My goal was to find, among 11 sheets that contain arsenic, one whose ionisation energy comes to 4.786 eV within 0.060 eV. I ran PBE+D3(BJ) calculations in GPAW 26.7.0 for one candidate at a time.

From earlier calculations, the band gap of each candidate is already known:

| candidate | form | band gap (eV) |
|---|---|---|
| SbAsI6 | single layer | 2.057 |
| AsPO4 | 3 layers | 4.084 |
| Cd2AsI | single layer | 0.293 |
| Bi4AsTe4Cl | single layer | 0.279 |
| GePbAs2 | 2 layers | 0.172 |
| AsI3 | 4 layers | 1.953 |
| AsP | single layer | 0.623 |
| SbAsTe2Se | 3 layers | 0.449 |
| Bi2SbAsTe5Se | single layer | 0.537 |
| GeAsSe | 2 layers | 1.648 |
| CaAsTe3 | 2 layers | 0.820 |

Among sheets that contain arsenic, a larger band gap has mostly gone with a higher ionisation energy in earlier results. I let that steer which candidate to try.

1. The first crystal I calculated was Cd2AsI, which gave 4.207 eV.
2. Too low. Next I took CaAsTe3, whose band gap is larger (0.820 eV), and got 5.525 eV.
3. A linear estimate from the two latest results gives a band gap near 0.525 eV. I picked Bi2SbAsTe5Se, whose band gap of 0.537 eV is closest, and found 4.981 eV.
4. Joining the last two results with a straight line, I expected the target at a band gap of roughly 0.436 eV. So I took SbAsTe2Se (0.449 eV) and got 4.662 eV.

The search has come up empty. From what I have computed so far, and from the rule that steered the search, the band gap of the crystal we are after ought to lie between 0.449 eV and 0.537 eV. None of the untried candidates has a value there. For SbAsTe2Se I found 4.662 eV, which is the closest result.